## Selection by minimum optical phonon frequency within crystals of space group P4mm

Among 12 crystals of space group P4mm, a crystal is sought whose minimum optical phonon frequency lies within 3 cm⁻¹ of 97 cm⁻¹. The minimum optical phonon frequency is obtained candidate by candidate from EAM calculations in LAMMPS. The table below records the mean nearest-neighbour distance of the candidates, taken from earlier calculations.

\begin{tabular}{lr}
\hline
candidate & mean nearest-neighbour distance (Å) \\
\hline
Mg3Ag13 & 2.9127 \\
CoNi4Pd2Pt & 2.5127 \\
Fe7CoNi5Pt & 2.5130 \\
ZrTiCu2 & 2.6910 \\
FeNi3Pt4 & 2.5407 \\
Co2Ni3Cu3 & 2.4981 \\
FeCo2Pd & 2.5121 \\
Fe2Co3Pd3 & 2.5259 \\
Ag3Au2Pd3 & 2.7882 \\
Fe3Ni3Pt2 & 2.5274 \\
CoNiPdPt & 2.6032 \\
Fe2Co3Ni3 & 2.5074 \\
\hline
\end{tabular}

Within crystals of space group P4mm, earlier results suggest that the minimum optical phonon frequency is mostly lower where the mean nearest-neighbour distance is larger. The candidates are chosen with this in mind.

The first candidate is Fe2Co3Pd3, whose minimum optical phonon frequency comes out as 116 cm⁻¹.

Since the value exceeds the target, the next candidate was chosen with a larger mean nearest-neighbour distance. This is FeNi3Pt4, at 2.5407 Å, and the result was 90 cm⁻¹.

The result lies below the target. Accordingly, Fe3Ni3Pt2 was selected, whose mean nearest-neighbour distance of 2.5274 Å is smaller. Its calculation yielded 92 cm⁻¹.

The search has concluded without a match. On the basis of the results so far and the rule that guided the search, the wanted crystal should have a mean nearest-neighbour distance between 2.5259 Å and 2.5274 Å, but none of the untried candidates falls in that interval. The closest result was that of Fe3Ni3Pt2, at 92 cm⁻¹.